My question here is which of 16 sheets that contain zirconium reaches an effective hole mass of 1.40 mₑ, with a tolerance of 0.09 mₑ. I answered it by calculating candidates one after another with PBE+D3(BJ) in VASP 6.6.1. Earlier calculations provide the minimum direct gap of every candidate, and I collect them here.

| candidate | form | minimum direct gap (eV) |
|---|---|---|
| Zr2Hf2Se3S5 | single layer | 0.696 |
| ZrHf4Se10 | 2 layers | 0.893 |
| ZrSn2S6 | single layer | 1.404 |
| ZrHf3N4Cl4 | 2 layers | 2.405 |
| Zr3Se2S4 | 2 layers | 0.813 |
| ZrSe2 | single layer | 1.096 |
| Zr2Se3S3 | single layer | 0.466 |
| ZrHf2TiS8 | single layer | 0.625 |
| ZrHf3S8 | single layer | 1.141 |
| ZrHfSe4 | 2 layers | 0.312 |
| Zr2Se3S | 2 layers | 0.394 |
| ZrSeS | 5 layers | 1.142 |
| ZrSnSe3S | single layer | 0.995 |
| ZrHfN2Cl2 | single layer | 2.296 |
| ZrNCl | 2 layers | 2.144 |
| ZrPI | 2 layers | 0.808 |

Earlier results for sheets that contain zirconium show that those with a larger minimum direct gap mostly have a larger effective hole mass. I use this to guide the choice of the next candidate.

The first candidate is ZrPI, with an effective hole mass of 0.37 mₑ. Since the value falls short of the target, the next candidate should have a larger minimum direct gap. I chose ZrSeS (1.142 eV) and obtained 0.22 mₑ. The result for ZrSeS moved away from the target, contrary to the rule of thumb, so the minimum direct gap is evidently not all that matters. I continue the search nonetheless. As the value is too low, I went on to ZrSn2S6, whose minimum direct gap of 1.404 eV is larger. The calculation gives 0.35 mₑ. As the value is too low, I went on to ZrNCl, whose minimum direct gap of 2.144 eV is larger. The calculation gives 1.42 mₑ. ZrNCl meets the target of 1.40 mₑ with 1.42 mₑ, after four runs.